## Search over biaxial strain in the (0001) plane for the minimum optical phonon frequency of RbPb2PBr2 (P-6m2)

Sought: the biaxial strain in the (0001) plane that gives RbPb2PBr2 (P-6m2) a minimum optical phonon frequency of 29.75 cm⁻¹ ± 0.50 cm⁻¹. Method: PBE. Program: Quantum ESPRESSO. Calculations are available only at -2, -1, 0, +1 and +2 %.

At 0 %, the calculation yields 33.16 cm⁻¹.
This is too high. The direction of the dependence is not yet known, so a second run is made at +2 %. It gives 26.57 cm⁻¹.
The straight line through the previous two results meets the target at roughly +1.0 %, so the next run is at +1 %, the closest setting available. It gives 29.56 cm⁻¹.
This meets the target within the tolerance. No further runs were made.